The aim is to identify the pressure for which the change in volume per atom of ZrTiO4 (P-4m2) equals -1.096 % to within 0.100 %. This is addressed by calculations with Quantum ESPRESSO at the PBEsol level. The set of settings for which runs are possible is limited to 2, 4, 6 and 8 GPa.

Starting at 6 GPa, the calculation yields -3.077 %. This value is too low. Since a single run does not show in which direction the setting must be changed, a second calculation is performed at 2 GPa, which gives -1.105 %. Since the deviation from -1.096 % is within the tolerance, this setting was accepted and the search was terminated after two runs.